# Determination of the share of Te replaced by Se that yields a prescribed volume per atom in MgGa2Te4 (I-4)

For MgGa2Te4 (I-4), the share of Te replaced by Se giving a volume per atom of 28.26 Å³ within 0.30 Å³ is searched for, using r2SCAN as implemented in the unnamed plane-wave code. The settings considered here are restricted to 0, 25, 50, 75 and 100 %.

The search is begun at 0 %, where 32.67 Å³ is found. The first calculation used the setting at one end of the range and gave a value above the target. The search was accordingly restricted to the remaining side, where 25 % yielded 30.89 Å³. The last step went in the right direction but not far enough, so 50 % is tried next. It gives 29.11 Å³. Since the target was approached but not reached, the setting is moved further, to 75 %, resulting in 27.37 Å³. The target of 28.26 Å³ lies between the results for the neighbouring settings 50 % and 75 %, but neither result falls within the tolerance. The closest is 50 %, with 29.11 Å³. Linear interpolation between the two results places the target at about 62 %.